A value of the biaxial strain in the (100) plane is sought for which ZnCd2Te2Se (Imm2) has a minimum direct gap of 0.74 eV, within 0.02 eV. The minimum direct gap is calculated with GLLB-SC using GPAW 26.7.0. The geometries used here had been relaxed with r2SCAN. Runs are limited to the following settings: 0, +1, +2 and +3 %.

Starting at 0 %, the calculation yields 1.20 eV.
The first run was made at an extreme of the available settings, and the value obtained was too high. Only the settings on one side therefore remain, and +2 % is taken next. It gives 0.90 eV.
A straight line through the last two runs reaches the target at about +3.1 %. The nearest available setting, +3 %, gives 0.74 eV.
The target of 0.74 eV is thus reached within the tolerance, and the search ends here.